To find the biaxial strain in the (0001) plane that gives Y2Ge2Te5 (P-3m1) a strain normal to the plane of −0.633 % (within 0.100 %), I ran a series of rVV10 calculations in the unnamed code. The set of settings is fixed at -1.5, -0.75, +0.75 and +1.5 %, and runs outside that set are not possible.

Starting at −0.75 %, the calculation gives 0.572 %.

So far the result is too high, and because a crystal that is stretched in a plane usually gets thinner across it, the search moves to +0.75 %. That run gives −0.565 %. That falls within the tolerance around the target, which ends the search.